## How the biaxial strain in the (001) plane controls the density of Ti4CN3 (C2/m)

The task is to find the biaxial strain in the (001) plane that brings the density of Ti4CN3 (C2/m) to 5.30 g/cm³, within 0.01 g/cm³. Each run is a calculation with GFN1-xTB in tblite. Runs are possible at 0, +0.75, +1.5 and +2.25 %, and at no other setting.

The first setting is 0 %. It gives 5.44 g/cm³. The current value is too high. We recall that stretching a crystal usually lowers its density. This points to +1.5 % as the next setting, and the calculation gives 5.35 g/cm³. A straight line through the two latest results suggests about +2.33 %. Since +2.25 % is the nearest setting, we run there. It gives 5.30 g/cm³. The target of 5.30 g/cm³ is thus met. The search required three runs.